I want the strain along [0001] under uniaxial stress at which CuSn (NiAs type) has a mean nearest-neighbour distance of 2.6451 Å, to within 0.0010 Å. The runs are PBE calculations in VASP. I can only run the calculations at 0, +0.75, +1.5 and +2.25 %.

Run 1, at 0 %, gives 2.6358 Å.

The last result is too low, and stretching a crystal usually moves its atoms apart. I therefore chose +0.75 % as the next setting. Result: 2.6455 Å.

This is close enough to 2.6451 Å, and the search ends.